The share of Zr replaced by Sn at which the density of ZrS2 (CdI2 type) attains 4.336 g/cm³, to within 0.030 g/cm³, is to be determined. For this purpose, calculations are carried out with PBE+D3(BJ) using the unnamed code. The settings open to calculation are restricted to 0, 25, 50, 75 and 100 %.

The starting point is 0 %, for which 3.942 g/cm³ is found.

The first run was made at the outermost setting available, and the value it gave lies below the target. Only settings on one side therefore remain, and the next run is made at 25 %, which gives 4.060 g/cm³.

A linear estimate from the last two runs places the target at about 83 %. The run is therefore made at 75 %, the nearest available setting, and yields 4.330 g/cm³.

The target is thus met at 75 %, with 4.330 g/cm³, after three runs.

The runs described above are listed in the table below in the order in which they were carried out.

```
share replaced (%)	density (g/cm³)
0	3.942
25	4.060
75	4.330
```